Which of the crystals that contain selenium had the wanted elastic constant C44

We looked among 11 crystals that contain selenium for one whose elastic constant C44 came to 25 GPa, within 1 GPa, calculating one candidate after another with Stillinger-Weber in LAMMPS.

Below are the candidates together with their volume per atom, as found in earlier calculations.

```
candidate     structure  volume per atom (Å³)
Zn6Te3SeS2         P31m                  24.7
Hg3TeSe2         P6_3mc                  29.9
Cd3Hg2Te3Se2        R3m                  31.4
Cd5HgTeSe5         P3m1                  28.7
Zn7Se2S5            R3m                  20.7
Cd2HgSeS2          P3m1                  25.8
Zn3Cd2Se4S          R3m                  24.1
Zn5CdSe4S2           R3                  22.6
Zn3Hg2Se2S3         R3m                  22.9
Cd3HgSeS3          P3m1                  25.6
Zn6Te5Se           P31m                  27.3
```

Among crystals that contain selenium, a larger volume per atom had mostly gone together with a lower elastic constant C44 in earlier results. The search made use of this.

The search began with Zn3Cd2Se4S, which gave 28 GPa.

With the result too high, the next pick was Cd2HgSeS2, whose volume per atom was larger at 25.8 Å³. It gave 29 GPa.

The result for Cd2HgSeS2 moved away from the target, against the rule of thumb, so the volume per atom was not all that counted. The search went on. With the result too high, the next pick was Cd5HgTeSe5, whose volume per atom was larger at 28.7 Å³. It gave 24 GPa.

That was close enough to 25 GPa, so this crystal was the one the search had been looking for. It took three runs.